# Which of the crystals of two elements meets a target mean nearest-neighbour distance

Here the question is which of 11 crystals of two elements reaches a mean nearest-neighbour distance of 1.95 Å, within 0.04 Å. We answer it by calculating one candidate after another with PBE in VASP. The table below lists the mean atomic mass of each candidate, which is already known.

```
candidate     structure  mean atomic mass (u)
Ni2Ru3            P-3m1                 84.12
HfSi2            I4/mmm                 78.22
SrRh2       cubic Laves                 97.81
Rh2Ir         CdI2 type                132.68
Be2B       antifluorite                  9.61
Ta3Nb              Cmmm                158.94
PbCl2            rutile                 92.70
CsBi2       cubic Laves                183.62
CrPd3              R-3m                 92.81
In2Au            I4/mmm                142.20
CoO              Cmc2_1                 37.47
```

Earlier results for crystals of two elements show that those with a higher mean atomic mass mostly have a larger mean nearest-neighbour distance, and this guides the choice of the next candidate. A calculation for In2Au, the first candidate, yields 3.03 Å. Since the value is too high, the search moves to CoO, whose mean atomic mass is lower at 37.47 u. Its result is 1.93 Å. This meets the target of 1.95 Å, so this crystal is the one sought.